At which biaxial strain in the (110) plane the mean nearest-neighbour distance of AlGa6InSb8 (F-43m) comes to 2.6779 Å, within 0.0010 Å, is settled here by calculations with r2SCAN in VASP 6.6.1. Within this work, runs are possible at 0, +1, +2 and +3 % and at no other settings.

A first run is made at 0 % and gives 2.6706 Å.

It is known that stretching a crystal usually moves its atoms apart. With the present value too low, the next run therefore uses +1 %, which yields 2.6781 Å.

Here the tolerance is met, and the search stops after two runs in total.